Locating a given static permittivity among crystals that contain lithium

To identify which of 12 crystals that contain lithium had a static permittivity of 11.0 within 1.0, the candidates were calculated individually with LDA in Quantum ESPRESSO 7.5. Values of the minimum direct gap for each candidate were available from earlier calculations and are listed in the following table.

\begin{tabular}{lrr}
\hline
candidate & structure & minimum direct gap (eV) \\
\hline
LiF & wurtzite & 7.88 \\
LiF & rock salt & 9.77 \\
LiNbO2 & P6\_3/mmc & 1.68 \\
LiBr & rock salt & 5.15 \\
BaLiTeF & P4/nmm & 2.48 \\
LiNbO3 & R3c & 3.51 \\
LiSi2N3 & Cmc2\_1 & 5.56 \\
Li3N & P6\_3/mmc & 2.11 \\
LiI & rock salt & 4.50 \\
Li2HfO3 & C2/m & 4.67 \\
LiHO & P4/nmm & 4.23 \\
LiTaO3 & R3c & 3.81 \\
\hline
\end{tabular}

For crystals that contain lithium, previous results indicated that the minimum direct gap and the static permittivity mostly moved in opposite directions, those with a larger minimum direct gap having a lower static permittivity. This informed the selection. Starting with LiSi2N3, the calculation gave 8.6. The value lay below the target, so the search moved to a smaller minimum direct gap. For LiBr, with 5.15 eV, the calculation gave 11.4. This crystal satisfied the requirement of 11.0, and the search closed after two runs.